We search among 11 crystals of three elements for one with a mean nearest-neighbour distance of 2.6911 Å within 0.0100 Å, computing one candidate at a time with sX-LDA in VASP.

We start from the mean atomic mass, which is known for all candidates:

\begin{tabular}{lrr}
\hline
candidate & structure & mean atomic mass (u) \\
\hline
ZnCdSe2 & Cm & 84 \\
Zr2PtS6 & P-31m & 63 \\
In2TeSe & P3m1 & 109 \\
MgAgSb & half-Heusler & 85 \\
MnNiF6 & R-3 & 28 \\
Al2TeSe & P3m1 & 65 \\
MgAuSb & half-Heusler & 114 \\
La3GaO & Pm-3m & 100 \\
La3InO & Pm-3m & 110 \\
Ga2TeSe & P3m1 & 87 \\
MgCuSb & half-Heusler & 70 \\
\hline
\end{tabular}

The choice follows a trend seen in earlier results for crystals of three elements. Those with a higher mean atomic mass mostly also have a larger mean nearest-neighbour distance.

Candidate one is MnNiF6, which yields 1.8027 Å. Too low. Next comes In2TeSe, with a higher mean atomic mass of 109 u. We obtain 2.7234 Å. To lower the result, we pick La3GaO, whose mean atomic mass is lower at 100 u. The calculation gives 2.6864 Å. The result lies within the tolerance. We take this crystal as the answer and end the search.